The question is at which pressure the band gap of ZrAl2PbO6 (I-42m) reaches 2.12 eV, within 0.02 eV, and r2SCAN calculations in VASP 6.6.1 are used to find it. Keep in mind that the available settings are limited to 0, 5, 10, 15 and 20 GPa.

The search begins at 0 GPa, which gives 2.24 eV. The first run used the setting at the very end of the range, and its result was too high, so the search continued with the settings on the only side left, beginning with 10 GPa. It gave 2.02 eV. A linear estimate from the last two results points to roughly 5.5 GPa. Running at 5 GPa, the nearest setting to that, gives 2.13 eV. That falls within the tolerance, so no further runs are needed.